We seek the biaxial strain in the (110) plane at which In2CdO4 (spinel) has a volume per atom of 14.67 Å³, to within 0.02 Å³, and determine it with PBE calculations in Quantum ESPRESSO 7.5. Calculations are available only at the following settings: 0, +0.75, +1.5 and +2.25 %.

At 0 %, the starting point, the result is 14.38 Å³.
It helps here to recall that stretching a crystal usually gives it more volume. The value obtained so far is too low, so the next run uses +0.75 %, on the side this indicates, and yields 14.50 Å³.
The last two runs, joined by a straight line, point to roughly +1.81 %. At +1.5 %, the nearest available setting, the result is 14.62 Å³.
The step was in the right direction but too short. A run further on, at +2.25 %, gives 14.74 Å³.
The available settings do not allow the target of 14.67 Å³ to be met within the tolerance. The two neighbouring settings +1.5 % and +2.25 % bracket it, and +1.5 % comes nearer, with 14.62 Å³. A straight line between their results meets the target at about +1.81 %.